Among 16 crystals of space group P3m1, which one has a density equal to 4.786 g/cm³, to within 0.100 g/cm³? We answer this by calculating the density of candidates in turn, using PET-MAD-S 1.6+D3(BJ) in UPET 0.3.1. The mean atomic mass of each candidate is already known and is given in the table below.

| candidate | mean atomic mass (u) |
|---|---|
| Mo4Te3Se5 | 97 |
| MgZnSeS | 50 |
| ScInSe3 | 79 |
| Ga4TeSeS2 | 69 |
| Ga8Te2Se5S | 77 |
| CuI | 95 |
| Ga3InSb4 | 101 |
| W2TeSe3 | 122 |
| ZrHf2Se2S4 | 82 |
| Mo4Se3S5 | 65 |
| Ga3InSe3S | 74 |
| AlSbAsP | 64 |
| Zn3Se2S | 64 |
| InB2N3 | 30 |
| AsTeI | 110 |
| AlIn5As6 | 88 |

Earlier results for crystals of space group P3m1 show that those with a higher mean atomic mass mostly have a higher density. We use this to guide the choice.

The first candidate is W2TeSe3, whose density comes out at 9.287 g/cm³. The result is above the target. The next candidate should have a lower mean atomic mass, and MgZnSeS, at 50 u, gives 3.721 g/cm³. The result is below the target. The next candidate should have a higher mean atomic mass, and Ga4TeSeS2, at 69 u, gives 4.721 g/cm³. This is the crystal that meets the target of 4.786 g/cm³, and we stop after three runs.